### Tuning the Poisson's ratio of GaInAs2 (P-4m2) by share of In replaced by Al

The aim is to find the share of In replaced by Al at which the Poisson's ratio of GaInAs2 (P-4m2) reaches 0.3257, within 0.0009. This is determined with MACE-MPA-0+D3(BJ) calculations in MACE 0.3.16. Runs are available at 0, 33.3, 66.7 and 100 % and at no intermediate or further settings.

A first run at 33.3 % results in 0.3212. The first value is under the target. To find which way to go, 100 % is tried next, which gives 0.3078.

From the last two runs, a linear estimate gives roughly 11 %. The next run is therefore at 0 %, the nearest possible setting, and gives 0.3254. This is within the tolerance, so the search ends after three runs.